## Target elastic constant C44 in crystals of space group I-42d that contain phosphorus

Candidates: 9 crystals of space group I-42d that contain phosphorus. Target elastic constant C44 51.69 GPa ± 1.00 GPa. One calculation per candidate, PBEsol, the unnamed code.

Volume per atom for each candidate, from earlier calculations:

```
candidate,volume per atom (Å³)
Ga2AsP,21.3
MgSiP2,20.7
AgPN2,10.9
In2AsP,26.7
ZnGeP2,19.7
Ga2SbP,23.9
AlInP2,22.7
ZnPbP2,23.5
CdPbP2,26.5
```

Among crystals of space group I-42d that contain phosphorus, those with a larger volume per atom have mostly had a lower elastic constant C44 in earlier results, so the search uses volume per atom as a guide.

1. First candidate: ZnPbP2. Elastic constant C44: 45.12 GPa.
2. This is too low, so the next candidate has a smaller volume per atom: AlInP2, with 22.7 Å³. It gives 50.91 GPa.

That meets the target of 51.69 GPa, so this crystal is the one looked for. Stopped after two runs.